Matching a wanted formation energy among crystals of space group Cm that contain carbon

Which of 13 crystals of space group Cm that contain carbon has a formation energy of 0.789 eV/atom, within 0.060 eV/atom? We calculate the formation energy for one candidate at a time, with PBEsol in GPAW 26.7.0. For each candidate, the volume per atom comes from earlier calculations. They are listed here.

```
candidate    volume per atom (Å³)
YScC3N6                      11.5
SiSn3C2                      18.6
ZrSi5Ge5C                    19.8
Ta3Al3C5                     11.2
TaW3C2N2                     10.3
Si4GeSn2C5                   13.5
Ta3AlSi2C5                   10.6
GeC                          12.3
Si2GeSnPbC3                  15.7
Si2Ge5C3                     13.9
Ge2Pb3C                      26.7
TiTa2NbC4                    10.7
Si5GeC2                      15.2
```

For crystals of space group Cm that contain carbon, earlier results point one way. When the volume per atom is larger, the formation energy is mostly higher too. That helps decide which candidate to try.

We start with TaW3C2N2. The result is -0.587 eV/atom. To bring the value up, we need a larger volume per atom. ZrSi5Ge5C has 19.8 Å³ and gives 0.072 eV/atom. The result is below the target. We turn to a crystal with a larger volume per atom: Ge2Pb3C, at 26.7 Å³. Its result is 0.769 eV/atom. This crystal is the one that was sought, and the search stops.